**Selection of a crystal from crystals of space group C2/m that contain oxygen by its band gap**

A crystal with a band gap of 0.740 eV, to within 0.100 eV, is to be found among 13 crystals of space group C2/m that contain oxygen. Each candidate is calculated in turn with r2SCAN in GPAW. For each candidate, the formation energy had already been calculated. These values are collected in the table below.

| candidate | formation energy (eV/atom) |
|---|---|
| Ti2SiGeO8 | -2.7642 |
| ScAlCu2O4 | -2.3670 |
| Hf2SiGeO8 | -2.9022 |
| HfSnPb2O6 | -2.1771 |
| Sr2HfPbO6 | -2.7823 |
| HfTi3O8 | -3.3907 |
| HfO2 | -3.7096 |
| HfMoAs2O2 | -1.4746 |
| Hf2Al2O7 | -3.2911 |
| Zr2SiGeO8 | -2.8623 |
| NbNO | -1.9687 |
| LuScTi2O7 | -3.5664 |
| Sr2SO5 | -2.4591 |

The choice was guided by earlier results for crystals of space group C2/m that contain oxygen, in which the band gap is mostly smaller where the formation energy is higher.

1. Hf2Al2O7 is calculated first. A band gap of 4.132 eV is obtained.
2. A crystal with a higher formation energy is required, as the last value is too high. NbNO, whose formation energy is -1.9687 eV/atom, yields 2.001 eV.
3. Since the value is too high, a candidate with a higher formation energy is chosen. HfMoAs2O2 (-1.4746 eV/atom) gives 0.000 eV.

Outcome of the search: no match found. The interval from -1.9687 eV/atom to -1.4746 eV/atom in formation energy was pointed to by the data and by the selection rule, and no untried candidate is located there. The closest value, 0.000 eV, belongs to HfMoAs2O2.